Goal: find, among 9 crystals that contain tantalum, a crystal whose Young's modulus is 218 GPa within 10 GPa. Calculations use PET-OMat-S in UPET 0.3.1, one candidate at a time.

From earlier runs, the volume per atom of each candidate is as follows.

```
candidate	structure	volume per atom (Å³)
Ta3NbN4O4	Cm	13.8
TaNb3N4	P-6m2	10.9
Ta3Cr3N4	P4mm	10.8
TiTaMo	P3m1	16.9
Ta2W3CN4	P-6m2	10.7
TaCu	CsCl type	15.1
TaW3	Ama2	16.9
ZrTa2Nb2N5	R3m	11.2
Ta2NbC3	I4/mmm	11.3
```

Guiding the choice: in earlier results for crystals that contain tantalum, those with a larger volume per atom mostly had a lower Young's modulus.

The search starts with Ta3NbN4O4, whose Young's modulus comes out at 184 GPa. Too low. Next is ZrTa2Nb2N5, which has a smaller volume per atom (11.2 Å³), giving 205 GPa. Below target, so the next pick is TaNb3N4, whose volume per atom, 10.9 Å³, is smaller. Result: 451 GPa. No crystal found for the target of 218 GPa. According to the guiding rule and the results collected, a suitable crystal would have its volume per atom somewhere from 10.9 Å³ to 11.2 Å³. None of the remaining untried candidates has a volume per atom in that window. Closest was ZrTa2Nb2N5, at 205 GPa.